Sought here is the thickness of a film with (100) faces at which InBi (P4/nmm) attains a surface energy of 0.398 J/m², within 0.003 J/m², as calculated with PBE in Quantum ESPRESSO. Calculations can only be run at 5, 9.9, 14.9 and 19.9 Å.

With the first setting, 14.9 Å, the value is 0.391 J/m². With the value below the target and only one run so far, a second run at 9.9 Å is needed. It yields 0.367 J/m². Turning the other way, to 19.9 Å, yields 0.398 J/m². Since the result falls within the tolerance of the target, the search ends.